We have 14 crystals of space group P3m1. We want one with an elastic constant C13 of 185 GPa, give or take 8 GPa. Each candidate is calculated separately with SevenNet-l3i5 in SevenNet 0.13.0. We already know the volume per atom for every candidate from earlier calculations. Here they are.

```
candidate    volume per atom (Å³)
Zn2CdHg3Se6                  28.3
Ta2WMoP4                     15.3
Ta3VCN3                      10.5
NbVCN                        10.2
AlGa3In2P6                   22.6
Al3AsP2                      21.6
Mg4SiSnO8                    11.7
MgZn2CdSe4                   26.1
Al2In4As3N3                  20.1
TaVWC3                       10.3
Cd4TeSe3                     31.5
AlB2SbP2                     16.3
Al6As5P                      23.0
CoIrRu                       13.4
```

Earlier results for crystals of space group P3m1 show a trend. Those with a larger volume per atom mostly have a lower elastic constant C13. We use this to guide our choice.

The first candidate is Zn2CdHg3Se6. Its elastic constant C13 comes out as 32 GPa.

The value lies below the target. The next candidate should have a smaller volume per atom. Ta2WMoP4 has 15.3 Å³, and it gives 188 GPa.

This is the crystal we were looking for. The search stops here.